Among 10 crystals of 5 elements, a crystal with a shear modulus of 102 GPa (tolerance 4 GPa) was sought. Each candidate was calculated in turn with MACE-MPA-0 in MACE.

Values of volume per atom for all candidates, taken from previous calculations, were as follows.

| candidate | volume per atom (Å³) |
|---|---|
| Tl2SnBiAsS6 (P3) | 27.927 |
| In2Co3Cu3Ag3Pd (P3m1) | 16.714 |
| HfSiGeSnO8 (Pmmm) | 10.889 |
| CsRbCa2Y2Te6 (Amm2) | 40.707 |
| MnFeCo6Ni6Pt2 (I-42m) | 11.774 |
| YAlGaInO6 (R3) | 11.118 |
| Mg5HgTeSe4S (Cm) | 28.313 |
| BaSrZnTeO6 (F-43m) | 13.716 |
| ZrHfCo2Ni2Si4 (C222) | 13.597 |
| Ga3InSbAs2P (Pm) | 25.988 |

Among crystals of 5 elements, earlier data showed volume per atom and shear modulus mostly moving in opposite directions: a larger volume per atom usually meant a lower shear modulus. Candidates were picked accordingly.

1. Run one was done for CsRbCa2Y2Te6 and gave 8 GPa.
2. To bring the value up, a smaller volume per atom was needed. In2Co3Cu3Ag3Pd, at 16.714 Å³, was calculated and returned 28 GPa.
3. With the result too low, the search moved to a smaller volume per atom: HfSiGeSnO8 (10.889 Å³), which gave 105 GPa.

This crystal fulfilled the target, 102 GPa, and the search ended after three runs.